Which of these 10 crystals of three elements has a volume per atom of 28.754 Å³, within 0.700 Å³? To answer that, the candidates were calculated one at a time with PBE in SIESTA 5.4.2.

For each candidate, the mean atomic mass is already known, as listed below.

| candidate | structure | mean atomic mass (u) |
|---|---|---|
| LiZn2Au | Heusler | 83.7 |
| Na4HF3 | Pm-3m | 18.7 |
| Mg3BiSb | P3m1 | 80.7 |
| SiSn3O8 | Immm | 42.7 |
| ZnSnO2 | C2/m | 54.0 |
| Y3Te3N | P-62m | 94.8 |
| ZrHf3N4 | Pm-3m | 85.3 |
| Al2CoIr | I4/mmm | 76.3 |
| CuPO2 | P4mm | 31.6 |
| Sr3SbN | Pm-3m | 79.7 |

The choice is guided by earlier results for crystals of three elements: in those, a higher mean atomic mass mostly came with a larger volume per atom.

I started with ZrHf3N4, which gives 11.904 Å³. The value is too low. Going to a higher mean atomic mass leads to Y3Te3N at 94.8 u, which gives 28.594 Å³. This is close enough to the target of 28.754 Å³, so the search ends here, after two runs.